Which of 11 crystals that contain lanthanum comes to a formation energy of −3.64 eV/atom, within 0.10 eV/atom? Calculations with r2SCAN in the unnamed plane-wave code, made one candidate at a time, answer this. I list below the mean nearest-neighbour distance of the candidates, as known from earlier calculations.

```
candidate                  mean nearest-neighbour distance (Å)
LaAlGe (I4_1md)                                           2.74
LaTiPt2 (Heusler)                                         2.99
LaScO3 (cubic perovskite)                                 2.19
CsLaHf2O6 (Amm2)                                          2.21
LaAu2Ge2 (I4/mmm)                                         2.72
LaLuO3 (P-6m2)                                            2.30
LaGa2BiO6 (I-42m)                                         2.07
KLaHf2S6 (P4/mmm)                                         2.66
LaAlSi (P-6m2)                                            2.74
La2GaNiSb4 (P-4m2)                                        2.96
LaSi2Ge2 (P-3m1)                                          2.58
```

Earlier results for crystals that contain lanthanum show that those with a larger mean nearest-neighbour distance mostly have a higher formation energy, and I used this to guide the choice.

A first calculation for CsLaHf2O6 gave −3.47 eV/atom.

This is too high, so I turned to a crystal with a smaller mean nearest-neighbour distance: LaScO3, whose mean nearest-neighbour distance is 2.19 Å. It gave −3.66 eV/atom.

Its value matches the target of −3.64 eV/atom within the tolerance, so this is the crystal I was looking for.